### Setting the mean nearest-neighbour distance of SiGe3 (P-4m2) through the shear strain between [100] and [001]

This workflow searches for the shear strain between [100] and [001] that brings the mean nearest-neighbour distance of SiGe3 (P-4m2) to 2.4260 Å (tolerance 0.0009 Å). Each run is a TPSS calculation in VASP. The permitted settings are fixed at 0, +1.5, +3 and +4.5 %, and no other values can be requested.

Starting at 0 % gives a value of 2.4431 Å. The first run used a setting at the end of the available range, and its result was too high. Only settings on one side therefore remain, and the next to try is +1.5 %, which gives 2.4367 Å.

Drawing a straight line through the two most recent points suggests about +4.0 %. The closest setting that can be used is +4.5 %, yielding 2.4254 Å. The result is close enough to 2.4260 Å, and the search stops here after three runs.